Question: which of 8 films with (11-20) faces that contain nitrogen has an electron affinity of 4.326 eV, within 0.040 eV? The electron affinity is calculated with PBEsol+D3(BJ) in GPAW 26.7.0, one candidate at a time. Relaxation of the structures was done earlier with PBEsol, not with the method used here.

Earlier calculations already provide the band gaps of the candidates, shown here:

| candidate | crystal structure | film | band gap (eV) |
|---|---|---|---|
| Ga3As2N(11-20) | P3m1 | 5.6 Å | 0.6 |
| Al2PN(11-20) | R3m | 3.4 Å | 2.7 |
| In2PN(11-20) | P3m1 | 3.8 Å | 1.8 |
| AlGaPN(11-20) | P3m1 | 3.5 Å | 2.5 |
| ZnSiN2(11-20) | P3m1 | 9.1 Å | 1.1 |
| Ga4Sb2AsN(11-20) | – | 8 Å, N at the surface | 0.3 |
| In20As3P15N2(11-20) | – | 10 Å, N at the surface | 0.8 |
| Ga2PN(11-20) | P3m1 | 7.0 Å | 1.1 |

Since a larger band gap has mostly meant a smaller electron affinity for films with (11-20) faces that contain nitrogen in earlier results, the next candidate is picked by its band gap.

1. The first candidate, Al2PN(11-20), gives 3.273 eV.
2. The result is too low. Next comes Ga3As2N(11-20), whose band gap is smaller (0.6 eV). It gives 4.463 eV.
3. The linear estimate from the last two results is a band gap of about 0.8 eV. The closest remaining candidate is In20As3P15N2(11-20), at 0.8 eV: 4.228 eV.

Search closed without a match. The results so far and the search rule place the wanted crystal at a band gap between 0.6 eV and 0.8 eV, but none of the untried candidates falls in that range. The closest result was that of In20As3P15N2(11-20), at 4.228 eV.